# A target effective hole mass among crystals that contain arsenic

The task was to identify, among 12 crystals that contain arsenic, a crystal with an effective hole mass of 0.376 mₑ ± 0.050 mₑ. I calculated candidates one by one using LDA in SIESTA 5.4.2. Before these calculations, I relaxed all structures with r2SCAN.

For each candidate, the minimum direct gap from earlier calculations is as follows.

<table>
<tr><th>candidate</th><th>structure</th><th>minimum direct gap (eV)</th></tr>
<tr><td>Al4CdAs4S</td><td>R3m</td><td>1.5</td></tr>
<tr><td>Ga6As5P</td><td>P3m1</td><td>0.5</td></tr>
<tr><td>Ga5As4P</td><td>R3m</td><td>0.5</td></tr>
<tr><td>Al2In6AsP7</td><td>P3m1</td><td>0.9</td></tr>
<tr><td>Al4CdAs4Se</td><td>R3m</td><td>1.5</td></tr>
<tr><td>Mg2AsN3</td><td>Cmc2_1</td><td>2.9</td></tr>
<tr><td>Al3Ga2As5</td><td>R3m</td><td>1.0</td></tr>
<tr><td>Rb2KAsF6</td><td>Fm-3m</td><td>4.4</td></tr>
<tr><td>CsRbAgAsCl6</td><td>F-43m</td><td>2.2</td></tr>
<tr><td>Al4SbAs2P</td><td>R3m</td><td>0.7</td></tr>
<tr><td>Al2SbAs</td><td>Pmm2</td><td>0.9</td></tr>
<tr><td>AlGa6As5P2</td><td>R3m</td><td>0.7</td></tr>
</table>

Earlier results for crystals that contain arsenic link the two properties: a larger minimum direct gap mostly means a larger effective hole mass. I pick the candidate accordingly.

1. Starting candidate: Al3Ga2As5, result 0.151 mₑ.
2. The result is below the target. Next came Al4CdAs4S, with a larger minimum direct gap of 1.5 eV, which gave 0.263 mₑ.
3. The two latest results, joined by a straight line, point to a minimum direct gap of roughly 2.0 eV. I chose CsRbAgAsCl6, whose minimum direct gap of 2.2 eV is closest, and got 0.385 mₑ.

For CsRbAgAsCl6 I obtained 0.385 mₑ, which meets the target. In total I needed three runs.